This search covers 10 crystals that contain lutetium. The target is a volume per atom of 12.13 Å³, within 0.40 Å³, calculated with PET-OMAD-S in UPET 0.3.1 for one candidate at a time. For all candidates the mean atomic mass is known in advance, as listed here.

| candidate | mean atomic mass (u) |
|---|---|
| Lu2ScGa9 (P-3m1) | 85.20 |
| Lu2ScZn9 (P-3m1) | 81.94 |
| LuYIn6 (P4/mmm) | 119.10 |
| LuSe (NiAs type) | 126.97 |
| Lu2CoRu5B4 (Cmmm) | 79.79 |
| Lu2Al3In3 (Pmm2) | 96.92 |
| RbLuTe2 (R-3m) | 128.91 |
| LuInPt (P-62m) | 161.62 |
| Lu4Ag2AuRu (R-3m) | 151.71 |
| LuB2 (P6/mmm) | 65.53 |

For crystals that contain lutetium, previous results indicate that the volume per atom is mostly larger where the mean atomic mass is higher. Candidates are chosen accordingly.

The first candidate is LuB2, whose volume per atom comes out as 10.92 Å³.

The result falls short of the target, so the search turns to a higher mean atomic mass. With Lu2ScZn9, whose mean atomic mass is 81.94 u, the value is 17.14 Å³.

A straight line through the last two results puts the target at a mean atomic mass of about 68.72 u. Of the candidates left, Lu2CoRu5B4 comes nearest (79.79 u), and it gives 12.30 Å³.

With the target at 12.13 Å³, this result is close enough, and the search concludes with this crystal.